Setting the density of Sn2Pb3Te3Se2 (I4mm) through the choice of pressure

For Sn2Pb3Te3Se2 (I4mm), which pressure brings the density to 7.5 g/cm³, within 0.1 g/cm³? Each trial is a PET-OMat-S calculation in UPET. The available settings are 0, 2, 4 and 6 GPa. There are no runs at any other setting.

At 0 GPa, the result is 7.1 g/cm³. We know that pressure raises the density. With the current value too low, that points to 2 GPa, and the run there gives 7.5 g/cm³. That is within the tolerance, so the search stops here.